**Density of crystals of space group P1 that contain silver: search for a target value**

Among 9 crystals of space group P1 that contain silver, one with a density of 9.2 g/cm³ (tolerance 0.4 g/cm³) is sought. Each candidate is calculated in turn at the PBE level in the unnamed code. The following table lists the candidates with their mean atomic masses, which are known beforehand.

| candidate | mean atomic mass (u) |
|---|---|
| Cu5AgRhIr4Ru | 116.54 |
| AgPd3Pt5Rh2Ru5 | 132.11 |
| AgSb7 | 120.02 |
| ZnInCdAgSe4 | 89.55 |
| Cu3Ag2RhIr6 | 138.55 |
| In8Ag5Pb2Sb | 124.63 |
| AgSn2SeI3 | 114.99 |
| BaAg2F6 | 51.90 |
| InAg9Te8Se2 | 113.22 |

The selection uses a trend from earlier results for crystals of space group P1 that contain silver: where the mean atomic mass is higher, the density is mostly higher.

For AgSn2SeI3, the first candidate, the calculated density is 4.9 g/cm³.

The result falls short of the target. The next candidate has a higher mean atomic mass: Cu3Ag2RhIr6 (138.55 u), which gives 15.9 g/cm³.

From a straight line through the two most recent results, the target lies at a mean atomic mass of about 124.20 u. The next run is therefore In8Ag5Pb2Sb (mean atomic mass 124.63 u), giving 8.1 g/cm³.

Fitting a straight line to the last two points, the target corresponds to a mean atomic mass near 126.59 u. AgPd3Pt5Rh2Ru5, at 132.11 u, is the nearest candidate left and yields 14.8 g/cm³.

Search status: closed, no match. Expected mean atomic mass of the wanted crystal: 124.63 u to 132.11 u, as inferred from the completed runs and the search rule. Untried candidates in this interval: none. Closest result: In8Ag5Pb2Sb, with 8.1 g/cm³.